### A target band gap among crystals that contain silicon

Among 13 crystals that contain silicon, we look for one whose band gap is 6.00 eV, to within 0.30 eV. Each candidate is calculated in turn with HSE06, using the unnamed code. The crystal structures had been relaxed beforehand with another method, PBEsol. The table below gives the mean atomic mass of each candidate, which is known beforehand.

```
candidate           mean atomic mass (u)
WSi2 (P6_222)                      80.00
TiSi2O6 (C222)                     22.23
Hf3SiN4 (Pm-3m)                    77.45
Hf2SiGeSe2 (P-4m2)                102.61
HfSiGe2O8 (Cmm2)                   39.99
SiGeO4 (Cmmm)                      27.45
Er2Si2O7 (C2/m)                    45.70
HfSiO4 (Cmmm)                      45.10
CaCoNiSi2 (I-4m2)                  42.77
Zr3Si3Sb8 (P-6)                    95.14
HfSiO4 (I4_1/amd)                  45.10
Si5Ge3 (Cm)                        44.79
MgSiO3 (Pnma)                      20.08
```

Within crystals that contain silicon, earlier results show a higher mean atomic mass mostly paired with a smaller band gap, and this is what guides the choice here.

1. We begin with HfSiO4 (Cmmm) and obtain 3.61 eV.
2. The result lies below the target. We therefore turn to a crystal with a lower mean atomic mass, namely TiSi2O6 (22.23 u), and obtain 6.02 eV.

Its result lies within the tolerance of the target, so this is the crystal sought, found after two runs.